Which of 14 films with (100) faces has an ionisation energy of 5.75 eV, within 0.09 eV? The ionisation energy is calculated for one candidate at a time, with HSE06 in VASP 6.6.1. The geometry was not relaxed here. That step used PBEsol beforehand.

Below is the band gap of each candidate, taken from earlier calculations.

| candidate | crystal structure | film | band gap (eV) |
|---|---|---|---|
| Ge2Sb2Te5(100) | P-1 | 10.2 Å | 0.44 |
| Ta2FeO6(100) | P4_2/mnm | 4.8 Å | 2.13 |
| Si5Ge(100) | Imm2 | 7.8 Å, H-capped | 1.92 |
| In3Sb2As(100) | I-4m2 | 6.8 Å | 0.69 |
| Li3ICl2(100) | I4/mmm | 7.8 Å | 4.21 |
| Pb3TeSeS(100) | I4mm | 4.4 Å | 1.93 |
| Si2Ge(100) | C2/m | 17.5 Å, H-capped | 1.41 |
| AlGa4As5(100) | I-4 | 18.0 Å | 1.35 |
| Al3As2P(100) | I-4m2 | 6.0 Å | 0.90 |
| Mg3TeSeS(100) | Imm2 | 8.5 Å | 3.05 |
| ZrO2(100) | P4_2/nmc | 7.2 Å | 5.09 |
| MgHg2Te2S(100) | Imm2 | 8.9 Å | 1.38 |
| TiO2(100) | P4_2/mnm | 9.2 Å | 3.94 |
| KHS(100) | P2_1/m | 8.4 Å | 3.99 |

Earlier results for films with (100) faces show a trend. Those with a larger band gap mostly have a higher ionisation energy. This guides the choice.

For TiO2(100), the first candidate, the calculation gives 8.74 eV. That is too high. So a crystal with a smaller band gap comes next: Ge2Sb2Te5(100), whose band gap is 0.44 eV. It gives 4.75 eV. Next comes a linear estimate: a band gap of about 1.32 eV. That points to AlGa4As5(100), whose band gap is 1.35 eV. It gives 4.74 eV. For AlGa4As5(100), the value went the wrong way. So band gap alone does not decide the result. We continue. Since the result is too low, we go to a larger band gap: Mg3TeSeS(100), at 3.05 eV, gives 6.14 eV. A straight line through the last two results puts the target at a band gap of about 2.58 eV. Of those left, Ta2FeO6(100) comes nearest, at 2.13 eV. It gives 6.63 eV. The result for Ta2FeO6(100) moved away from the target. The rule of thumb failed here. Band gap is not all that counts. The search goes on. Since the value lies above the target, MgHg2Te2S(100) follows, with its smaller band gap of 1.38 eV. It yields 5.77 eV. The result matches 5.75 eV within the tolerance. The search among the crystals stops here.